The task is to find, among 12 films that contain oxygen, a crystal whose electron affinity is 4.6 eV within 0.1 eV. We use PBE+U in SIESTA and calculate one candidate after the other. The crystal structures had been relaxed with PBE before these calculations. We start from the band gap of each candidate, which earlier calculations provide. The values are collected below.

```
candidate,crystal structure,film,band gap (eV)
TiGe2O6(001),C2,5.9 Å,2.9
MgCoO2(100),Pmn2_1,4.9 Å,0.8
ZrTiO4(100),Pmn2_1,3.9 Å,4.3
TiZnO3(010),Pna2_1,10.2 Å,2.9
Mg2Ti3O8(100),C2/m,14.6 Å,3.0
MgTiO3(100),C2/m,19.0 Å,3.6
Sr2HfTiO6(100),I4/m,11.3 Å,3.2
HfTiO4(100),P2_1,14.8 Å,2.6
NaCuO2(100),C2/m,11.5 Å,0.7
SrTiO3(100),I4/mcm,11.1 Å,2.8
V2Mn2O7(110),C2/m,10.2 Å,1.7
Li2VO3(010),Cc,8.5 Å,1.2
```

Earlier results tell us something useful here: among films that contain oxygen, the electron affinity is mostly smaller when the band gap is larger. The choice of candidates follows this trend.

Our first run is for MgTiO3(100), which gives 3.7 eV.

The result is below the target. We therefore pick a crystal with a smaller band gap, HfTiO4(100) (2.6 eV), and get 4.6 eV.

That is close enough: HfTiO4(100) gives 4.6 eV. The search is finished after two runs.